Screening of crystals of space group P-4m2 for a target volume per atom

To identify which of 12 crystals of space group P-4m2 reaches a volume per atom of 17.60 Å³ within 0.60 Å³, the volume per atom is calculated candidate by candidate with MACE-MPA-0 as implemented in MACE.

Each candidate's mean atomic mass, already known, is given in the table below.

```
candidate,mean atomic mass (u)
Mn3Fe3Sn2N2,60
Sc2In2CdHgC4,68
TiV3Cr8,51
Zr2TaNbO8,49
Ga2SbAs,84
HfTiO4,48
InAlN2,42
Mn3Zn2Cr3C2,48
Ga2PN,46
Zn4Te3Se,90
Mn2NiCuSb2,79
Ga3CuP2S2,50
```

In earlier results for crystals of space group P-4m2, crystals with a higher mean atomic mass were mostly found to have a larger volume per atom, and this was taken into account in choosing the next candidate.

A value of 26.72 Å³ is found for the first candidate, Ga2SbAs.

The value is too high, and Mn3Fe3Sn2N2, having a lower mean atomic mass of 60 u, is therefore examined. It gives 12.03 Å³.

A straight-line estimate through the latest two results gives a mean atomic mass of about 69 u. Of the candidates not yet calculated, Sc2In2CdHgC4 lies nearest, at 68 u, and yields 17.64 Å³.

This crystal meets the target within the tolerance and is thus the one being looked for.